Calculations with rev-vdW-DF2 in Quantum ESPRESSO were used to find the biaxial strain in the (0001) plane giving SnPb2I6 (P3m1) a volume per atom of 42.674 Å³, within 0.090 Å³. No runs were possible between or beyond the listed settings, which were 0, +1.5, +3 and +4.5 %.

The run at 0 % came first and gave 42.023 Å³.

The next setting, +3 %, was chosen on the side indicated by the fact that stretching a crystal usually gives it more volume, as the value so far was too low. It gave 43.301 Å³.

A linear estimate from the last two runs put the target at about +1.5 %. The run was made at +1.5 %, the nearest available, and gave 42.707 Å³.

With 42.707 Å³ at +1.5 %, the target was reached. In all, three runs were made.

A record of all runs, in the order in which they were performed, is given below.

```
strain (%)  volume per atom (Å³)
0                         42.023
3                         43.301
1.5                       42.707
```